**Finding a crystal with a chosen bulk modulus among crystals that contain silicon**

Which of 10 crystals that contain silicon has a bulk modulus of 192.8 GPa, within 5.0 GPa? We calculate the bulk modulus with GFN1-xTB in tblite, one candidate at a time. The table below gives the volume per atom for each candidate, taken from earlier calculations.

| candidate | structure | volume per atom (Å³) |
|---|---|---|
| Si3GeSnC5 | C222_1 | 11.8 |
| ZrSi4GeN8 | C2/m | 9.6 |
| Si6Ge9Sn | P3m1 | 23.8 |
| Si3Ge5Sn2 | Imm2 | 24.8 |
| SiGe3Sn2 | P3m1 | 26.4 |
| SiSn | zinc blende | 27.5 |
| SiSn5 | P-3m1 | 31.9 |
| Si5Sn3 | Pm | 25.5 |
| Si3Ge2Sn | Imm2 | 24.2 |
| Co6NiPtSi8 | R3 | 12.1 |

We can use what earlier results tell us about crystals that contain silicon. In these, the ones with a larger volume per atom mostly have a lower bulk modulus, and this steers the search.

1. The first candidate is ZrSi4GeN8, and its bulk modulus comes out at 217.9 GPa.
2. We are too high, which points to a crystal with a larger volume per atom. With 12.1 Å³, Co6NiPtSi8 fits, and it gives 155.2 GPa.
3. Joining the last two results with a straight line points to a volume per atom of about 10.6 Å³. Among the remaining crystals, Si3GeSnC5 is closest with 11.8 Å³. It yields 189.5 GPa.

This crystal matches the target of 192.8 GPa, so the search ends after three runs.